# Tuning the lattice parameter b of Ni4Si3Ge (Pm) by share of Ni replaced by Pd

The share of Ni replaced by Pd is varied until the calculated lattice parameter b of Ni4Si3Ge (Pm) comes within 0.010 Å of 3.414 Å. All runs use PET-OMat-S in UPET. Results may be obtained at 0, 25, 50, 75 and 100 %, but not at intermediate or other settings.

Starting at 50 %, the calculation gives 3.361 Å. This value is too low, and a single run does not show which way to go. A second run is therefore made at 0 %, giving 3.284 Å. The straight line through the two most recent points crosses the target at about 84 %. A run at 75 %, the nearest available setting, gives 3.409 Å. This result lies within the tolerance, and the search ended.